The elastic constant C33 of crystals that contain zirconium and the search for a wanted value

Which of 13 crystals that contain zirconium has an elastic constant C33 of 199.8 GPa, within 20.0 GPa? Calculations with r2SCAN in the unnamed plane-wave code answer this, one candidate at a time. The formation energy of each candidate is already known from earlier calculations and is listed in the following table.

| candidate | formation energy (eV/atom) |
|---|---|
| ZrSe (NiAs type) | −1.4552 |
| Ba2ZrSnO6 (P4/mmm) | −3.0410 |
| ZrHfN2 (P4/mmm) | −1.9081 |
| ZrTaSi2 (R-3m) | −0.4198 |
| ZrGeO4 (I-4m2) | −2.6344 |
| ZrO2 (P4_2/mnm) | −3.6855 |
| Zr3HfN4 (I4/mmm) | −1.9303 |
| ZrZnN2 (P3m1) | −1.1249 |
| ZrMoSi2 (R-3m) | −0.2505 |
| ZrNb3N4 (P-6m2) | −1.4381 |
| ZrZnAgC2 (I-4m2) | 0.4288 |
| Zr2TiTaN4 (P4/mmm) | −1.6676 |
| Zr5Sn3 (P6_3/mcm) | −0.6455 |

Earlier results for crystals that contain zirconium show that those with a higher formation energy mostly have a lower elastic constant C33. This guides the choice among the candidates.

The search starts with ZrZnAgC2, and the result is 158.6 GPa.

This is too low, so a crystal with a lower formation energy comes next: ZrMoSi2, whose formation energy is −0.2505 eV/atom. It gives 179.1 GPa.

Taking the last two results as lying on a straight line, one expects the target near a formation energy of −0.9364 eV/atom. We therefore calculate ZrZnN2, whose formation energy of −1.1249 eV/atom is the closest left, and obtain 362.3 GPa.

The last two results, read as a straight line, place the target at a formation energy of about −0.3493 eV/atom. This points to ZrTaSi2, the nearest of the remaining candidates at −0.4198 eV/atom, which gives 184.3 GPa.

The value lies within the tolerance, so this is the crystal the search was meant to find.